**Matching a wanted band gap within crystals that contain silver**

Which of these 12 crystals that contain silver has a band gap of 2.59 eV, within 0.07 eV? We calculate the band gap one candidate at a time with r2SCAN0 in VASP. Before these calculations, the structures had been relaxed with r2SCAN. Listed below is the known mean atomic mass for each of the candidates.

| candidate | structure | mean atomic mass (u) |
|---|---|---|
| Ga2CuAgSe4 | P1 | 78.3 |
| Ga2CuAgSe4 | I-4 | 78.3 |
| Ag2GeS3 | Cmc2_1 | 64.1 |
| Ca2AgAu3Si2S8 | P2 | 68.2 |
| NaAgGeS3 | P2_1 | 49.9 |
| Ca2Ag3AuSi2S8 | P2 | 57.1 |
| Ag2HgSiTe4 | I-42m | 119.4 |
| Ga2CuAgTe3Se | P1 | 96.6 |
| Cd2Ag4GeSnS8 | Pm | 69.0 |
| CaAgAuSiS4 | C2 | 62.7 |
| AgGaS2 | I-42d | 60.4 |
| InAgSe2 | I-42d | 95.2 |

For crystals that contain silver, earlier results point to a pattern: when the mean atomic mass is higher, the band gap is mostly smaller. We choose candidates with that in mind.

The first candidate is NaAgGeS3, and its band gap comes out as 3.58 eV.

That is too high, so the next pick has a higher mean atomic mass: Ga2CuAgSe4 (P1), at 78.3 u. It gives 0.89 eV.

From the last two results, a straight line gives a mean atomic mass of about 60.4 u. Closest among the rest is AgGaS2 at 60.4 u, which gives 3.21 eV.

A straight line through the last two results puts the target at a mean atomic mass of about 65.2 u. The nearest remaining candidate is Ag2GeS3, at 64.1 u, and it gives 2.59 eV.

That matches the target 2.59 eV within the tolerance, so this is the crystal we wanted.